Task: among 14 crystals of two elements, find one with an effective hole mass of 1.58 mₑ, within 0.06 mₑ. Method: PBE+D3(BJ). Program: VASP 6.6.1. One candidate per run.

The candidates and their band gap, as known from earlier calculations, are as follows.

```
candidate,structure,band gap (eV)
CsI,rock salt,4.0
H2O,I4_1/amd,5.4
CaCl2,R-3m,5.2
ZnO,zinc blende,0.6
GaS,P6_3mc,1.5
VI2,CdI2 type,1.0
SnO,Cmc2_1,1.2
CaF2,fluorite,7.2
AlCl3,C2/m,5.1
SnC,zinc blende,0.7
AlN,wurtzite,4.2
Sb2S3,P-3m1,0.4
WSe3,P4/ncc,0.3
AsI3,R-3,2.0
```

For crystals of two elements, earlier results link band gap and effective hole mass. A larger band gap mostly comes with a larger effective hole mass. The choice below follows this.

1. The first candidate, SnC, gives 0.16 mₑ.
2. The last result is too low, so the search moves to a larger band gap. AlN (4.2 eV) gives 0.67 mₑ.
3. Too low. So the next candidate has a larger band gap. This is H2O, at 5.4 eV. Result: 3.53 mₑ.
4. A linear estimate places the target near a band gap of 4.6 eV. The next candidate is AlCl3 (5.1 eV), the closest of those remaining, with a result of 1.59 mₑ.

It matches 1.58 mₑ within the tolerance. The search ends with this crystal.